This search goes through 10 crystals that contain magnesium for a minimum direct gap of 4.646 eV, within 0.100 eV. rev-vdW-DF2 calculations in VASP treat one candidate at a time. Before these calculations, each structure was relaxed with PBE. Known mean atomic mass of the candidates:

| candidate | mean atomic mass (u) |
|---|---|
| MgGeO3 (C2/c) | 29.0 |
| Mg2GeSe3 (P-3m1) | 59.7 |
| MgZnPbS3 (Imm2) | 65.5 |
| Li2MgPbP2O8 (P-3) | 31.1 |
| MgH2 (rutile) | 8.8 |
| MgSnO3 (R-3) | 38.2 |
| MgGeO3 (R-3) | 29.0 |
| MgZnF4 (I4_1/amd) | 27.6 |
| MgTiO3 (R-3) | 24.0 |
| MgCd2SnO4 (Pmm2) | 54.0 |

Earlier results for crystals that contain magnesium show that those with a higher mean atomic mass mostly have a smaller minimum direct gap. This guides the choice of candidate. The search starts with MgZnPbS3, which gives 1.740 eV. Too low. Next comes MgTiO3, with a lower mean atomic mass of 24.0 u. Result: 3.525 eV. Since the value is too low, MgH2 is tried next for its lower mean atomic mass of 8.8 u. It gives 4.652 eV. A match. Search finished after three runs.